Which pressure brings Ag3Sb (Cu3Au type) to the wanted change in volume per atom

Here is how I looked for the pressure that brings the change in volume per atom of Ag3Sb (Cu3Au type) to -7.92 %, within 0.40 %. All runs used PBEsol in VASP 6.6.1. Keep in mind that the calculations can only be done at 5, 10, 15 and 20 GPa.

First I tried 15 GPa and got -10.39 %. Since the value was too low and a single run gives no direction, I tried 20 GPa next and got -12.72 %.

Going by a straight line through the last two points, about 9.7 GPa should hit the target. The nearest setting, 10 GPa, gave -7.64 %. That was close enough, so the search ended after three runs.